# Picking a crystal by density among crystals that contain fluorine

Here's a search through 14 crystals that contain fluorine for a density of 2.113 g/cm³ (tolerance 0.300 g/cm³). Each density is a PBE calculation in VASP, done one candidate at a time. These are the candidates, along with their mean atomic mass, which is already known:

| candidate | structure | mean atomic mass (u) |
|---|---|---|
| CaF | rock salt | 29.5 |
| La2SiF2 | P4/mmm | 68.8 |
| Y3F2 | I4/mmm | 60.9 |
| BeHF3 | cubic perovskite | 13.4 |
| WF | R3m | 101.4 |
| WCF2 | P4/mmm | 58.5 |
| LaScF2 | Fd-3m | 55.5 |
| LaSc2F | P4/mmm | 62.0 |
| LiF | Pnma | 13.0 |
| CdF4 | Im-3m | 37.7 |
| Li3F | P31m | 10.0 |
| LiF2 | P3m1 | 15.0 |
| Hf6F | P-31m | 155.7 |
| Mg4TlF3 | Pm-3m | 44.8 |

Among crystals that contain fluorine, the earlier data show mean atomic mass and density mostly rising together: a higher mean atomic mass usually means a higher density. The choice of candidates follows that.

1. Li3F comes first, at 1.150 g/cm³.
2. Too low. Moving to a higher mean atomic mass, the next candidate is LiF2 (15.0 u), which gives 2.051 g/cm³.

It's within the tolerance, so this is the one. Total: two runs.